This search looked for a density of 9.523 g/cm³, within 0.200 g/cm³, among 12 crystals with the Heusler structure that contain gold. The density was computed candidate by candidate with PBE in SIESTA. The candidates and their known mean atomic masses are listed below.

| candidate | mean atomic mass (u) |
|---|---|
| Y2CuAu | 109.58 |
| LiZn2Au | 83.67 |
| CaInAu2 | 137.21 |
| AlCu2Au | 87.76 |
| LuInAu2 | 170.93 |
| AuPt2Sn | 176.46 |
| MgZn2Au | 88.01 |
| YInAu2 | 149.42 |
| ScZn2Au | 93.17 |
| Cu2AuSn | 110.69 |
| Zn2CuAu | 97.82 |
| Ni2AuSn | 108.27 |

The search drew on earlier results for crystals with the Heusler structure that contain gold, in which a higher mean atomic mass mostly coincided with a higher density.

For AlCu2Au, the first candidate, the result was 10.274 g/cm³.

Too high. A lower mean atomic mass was sought, and LiZn2Au, at 83.67 u, gave 9.473 g/cm³.

With this result inside the tolerance, the crystal was identified and no further candidates were examined. The search used two runs.